Finding the thickness of a film with (10-10) faces that gives CdO (wurtzite) a chosen band gap

Calculations with r2SCAN in the unnamed plane-wave code are used to find out at which thickness of a film with (10-10) faces the band gap of CdO (wurtzite) equals 0.89 eV, within 0.03 eV. The atomic positions and cell shapes come from an earlier relaxation with LDA. Only the following settings are available for runs: 6.2, 9.3, 12.4 and 15.5 Å.

The run at 9.3 Å comes first and gives 0.57 eV. We are below the target and do not yet know in which direction the value rises, so a second run is made at 12.4 Å. It yields 0.44 eV. That step led away from the target, so we go to the other side, to 6.2 Å, and find 0.88 eV. That is within the tolerance, and the search is complete.